## Screening crystals that contain zinc for a required band gap

Among 14 crystals that contain zinc, we want the one whose band gap lies within 0.200 eV of 1.546 eV. We calculate the band gap for one candidate at a time with HSE06, using VASP 6.6.1. The structures used here were first relaxed with PBE. The tabulated values were then calculated on those fixed structures. The candidates and their known mean atomic mass are listed below.

\begin{tabular}{lrr}
\hline
candidate & structure & mean atomic mass (u) \\
\hline
ZrZnO3 & R3c & 40.9 \\
ZnBeS2 & P-4m2 & 34.6 \\
Mg2ZnN2 & P-3m1 & 28.4 \\
Zn4Hg4TeSe3S4 & P3m1 & 97.3 \\
Zn2NiO3 & P-3m1 & 39.6 \\
ZnHgSe2 & P3m1 & 106.0 \\
ZnCr2Se4 & spinel & 69.3 \\
ZnF2 & fluorite & 34.5 \\
ZnCd3Hg2Se5S & P3m1 & 102.6 \\
Mg3ZnSi4N8 & P1 & 22.7 \\
La2ZnNiO6 & R-3 & 49.8 \\
MnZnSeS & P3m1 & 57.8 \\
ZnGaS2Cl & P2/m & 46.9 \\
MgZnO2 & Pmn2\_1 & 30.4 \\
\hline
\end{tabular}

Earlier results for crystals that contain zinc show that those with a higher mean atomic mass mostly have a smaller band gap. We use this to guide the choice of the next candidate.

The first candidate is Zn4Hg4TeSe3S4, and its band gap comes out at 1.017 eV. The result falls short, so we pick ZnCr2Se4, with a lower mean atomic mass of 69.3 u. Its result is 1.186 eV. Too low. We move to a crystal with a lower mean atomic mass, namely MnZnSeS (57.8 u), which gives 1.720 eV. MnZnSeS, at 1.720 eV, is close enough to 1.546 eV, and the search ends.